I want the pressure at which HfTaGeO6 (Imm2) has a density of 9.68 g/cm³, to within 0.03 g/cm³. The runs are PET-OMat-S calculations in UPET. Runs are possible at 0, 5, 10 and 15 GPa only, so I have to work with those points.

First run at 0 GPa: 9.29 g/cm³.

Pressure raises the density. With the current value too low, that points me to 10 GPa, and the run there gives 9.66 g/cm³. The result matches the target of 9.68 g/cm³ closely enough, so I end the search.